# Searching crystals of space group Pm for a target minimum direct gap

Using PBE in Quantum ESPRESSO, candidates from 13 crystals of space group Pm are calculated one after the other until one has a minimum direct gap within 0.100 eV of 1.726 eV.

For guidance, the table gives the known mean atomic mass of every candidate.

| candidate | mean atomic mass (u) |
|---|---|
| AlIn5P6 | 66 |
| Li2H2SO | 11 |
| ZnCd3Se2S2 | 78 |
| AlIn2AsN4 | 48 |
| Lu2AlGaIn2N6 | 63 |
| Mg2AlGaIn2O8 | 36 |
| MgZnGe2O4 | 37 |
| AlGa5P6 | 47 |
| Mg2ZnCdO4 | 36 |
| ZrHf2Pb3O9 | 81 |
| ZrSi3O8 | 25 |
| Al2In2SbAs2P | 73 |
| Ga8As7P | 70 |

Among crystals of space group Pm, a higher mean atomic mass has mostly gone with a smaller minimum direct gap in earlier results, so the choice is made with that in mind.

The search starts with AlIn5P6, whose minimum direct gap comes out at 0.744 eV. Below target, so the next pick is AlIn2AsN4, whose mean atomic mass, 48 u, is lower. Result: 0.552 eV. AlIn2AsN4 moves the value away from the target, contrary to the rule of thumb. The mean atomic mass alone does not decide the outcome, so the search continues. With the value too low, ZrSi3O8 comes next for its lower mean atomic mass of 25 u, and it gives 4.024 eV. The linear estimate from the last two results is a mean atomic mass of about 40 u. Of the crystals left, MgZnGe2O4, at 37 u, is nearest, and it gives 2.434 eV. A linear estimate from the last two results places the target near a mean atomic mass of 42 u. The closest remaining candidate is AlGa5P6 (47 u), which gives 1.683 eV. That matches the target within tolerance, and the search ends with this crystal.